Calculations with rigid-ion Morse in LAMMPS 22 Jul 2025 serve to find the biaxial strain in the (100) plane that brings the volume per atom of Ba2ZrTiO6 (P4/mmm) to 14.3 Å³, to within 0.1 Å³. Calculations are available only at 0, +1, +2 and +3 %, so the answer must be chosen from these settings.

Starting at 0 % gives 13.8 Å³. Because stretching a crystal usually gives it more volume, a value that is too low calls for a move to +1 %. That setting gives 14.0 Å³. Still short of the target, the search continues in the same direction at +2 %, which yields 14.1 Å³. The last step went the right way but not far enough, so the next run goes further, to +3 %. It gives 14.3 Å³. The result is within the tolerance, which ends the search after four runs.